Biaxial strain in the (001) plane at which ReMoO6 (P4/nmm) attains the wanted mean nearest-neighbour distance

At which biaxial strain in the (001) plane does the mean nearest-neighbour distance of ReMoO6 (P4/nmm) come to 1.778 Å, within 0.003 Å? This is answered by MACE-MPA-0 calculations carried out in MACE. The settings available for runs are limited to -4.5, -3, -1.5 and 0 %.

At 0 %, a value of 1.837 Å is obtained. It is known that stretching a crystal usually moves its atoms apart. With the current value too high, -1.5 % was therefore chosen next, and 1.820 Å was obtained. Linear estimation from the last two runs gives about -5.2 %. The run is made at -4.5 %, the closest available, with the result 1.780 Å. Since the target is reached within the tolerance, the search is complete.

The runs are summarised in the following table, in order of execution.

```
strain (%)  mean nearest-neighbour distance (Å)
0                                         1.837
-1.5                                      1.820
-4.5                                      1.780
```